The question here is at which pressure the mean nearest-neighbour distance of Al3InAs2P2 (R3m) reaches 2.407 Å, within 0.002 Å, and we answer it with PET-MAD-S 1.6 calculations in UPET. Runs are only possible at the following settings: 0, 1, 2 and 4 GPa.

Starting from 0 GPa, the result is 2.419 Å. Our current value is too high. Physics points the way here: pressure usually brings the atoms closer together. Following that, we moved to 2 GPa and obtained 2.398 Å. Fitting a straight line through the two most recent results gives about 1.1 GPa, and the nearest setting, 1 GPa, yields 2.408 Å. The result is within the tolerance, which completes the search after three runs.